The question is at which biaxial strain in the (001) plane the density of TiPtSi (half-Heusler) reaches 8.901 g/cm³, within 0.010 g/cm³. It is answered by PBE calculations in Quantum ESPRESSO 7.5. Runs can be performed at the following settings only: -2.4, -1.6, -0.8 and 0 %.

At -1.6 %, a value of 8.880 g/cm³ is found in the first run.

It is known that stretching a crystal usually lowers its density. With the current value too low, the search was therefore moved to -2.4 %, which gave 8.935 g/cm³. No available setting gives a result within the tolerance. The target of 8.901 g/cm³ lies between the results for the neighbouring settings -2.4 % and -1.6 %, but neither result is close enough. The closest is -1.6 %, with 8.880 g/cm³. A straight line between the two results reaches 8.901 g/cm³ at about -1.91 %.